Which of the crystals that contain niobium has the wanted formation energy

Among 13 crystals that contain niobium, we look for one with a formation energy of -0.66 eV/atom, within 0.04 eV/atom. The formation energy is calculated for one candidate at a time with PBE in VASP.

Earlier calculations already provide the volume per atom of each candidate, as listed below.

```
candidate    structure  volume per atom (Å³)
Nb4Co4Si7       I4/mmm                  13.2
Nb4FeSi2Ge      I4/mcm                  15.6
TaNbMnCr3          R3m                  13.7
ZrHfTiNbO8          P2                  13.5
ZrNb              R-3m                  20.7
HfTaNb2Si4        Pmm2                  16.4
YNbZnPt             Pm                  19.5
Ta5NbSb2         P-4m2                  18.6
TaNb2Fe3Si3       Ima2                  13.7
TiNbSi4           F222                  14.5
Nb3Ga            Pm-3n                  17.4
TaNb5N6          P-6m2                  10.7
Nb4Mo2C3N3        P3m1                  10.7
```

Among crystals that contain niobium, a larger volume per atom has mostly gone together with a higher formation energy in earlier results, and the search makes use of this.

The first candidate is YNbZnPt, whose formation energy comes out at -0.37 eV/atom.

Too high, so we move to a smaller volume per atom. The choice is Ta5NbSb2, whose volume per atom is 18.6 Å³, and its result is -0.12 eV/atom.

The rule of thumb does not hold for Ta5NbSb2, whose result moved away from the target. Other things besides the volume per atom matter, so the search continues. To bring the value down toward the target, we take HfTaNb2Si4, with a smaller volume per atom of 16.4 Å³. Its result is -0.34 eV/atom.

Joining the last two results with a straight line points to a volume per atom near 13.2 Å³. The closest remaining candidate is Nb4Co4Si7, at 13.2 Å³, which yields -0.69 eV/atom.

That result lies within the tolerance, which makes this crystal the one being sought. The search ends after four runs.